Calculations with r2SCAN+rVV10, run in VASP, were used to find the strain along [110] under uniaxial stress that brings the Drude plasma energy of Ir (fcc) to 10.655 eV, allowing a deviation of 0.008 eV. Calculations for this entry are available only at -0.8, 0, +0.8 and +1.6 %.

The search begins at -0.8 %, where the result is 10.811 eV. Too high at the extreme setting, so the next run moves inward. At +0.8 % the result is 10.717 eV.

By a linear estimate from the last two runs, the target should lie near +1.86 %. Using the closest available setting, +1.6 %, gives 10.661 eV. The value is close enough to the target of 10.655 eV, which ends the search after three runs.